# Setting the band gap of KLiTe (P4/nmm): a search over pressure

Calculations with vdW-DF-C09 in SIESTA 5.4.2 determine the pressure at which KLiTe (P4/nmm) has a band gap of 3.178 eV, to within 0.030 eV. The available settings are limited to 0, 1, 2 and 4 GPa.

At 0 GPa the result is 2.593 eV. The first run used the setting at one end of the range, and its value came out too low. That leaves only the settings on one side, so 1 GPa is tried next. It gives 2.765 eV. The last two runs, joined by a straight line, put the target near 3.4 GPa. The run at 4 GPa, the closest setting available, gives 3.184 eV. This is within tolerance. The search ends.

The table gives every run in chronological order.

| pressure (GPa) | band gap (eV) |
|---|---|
| 0 | 2.593 |
| 1 | 2.765 |
| 4 | 3.184 |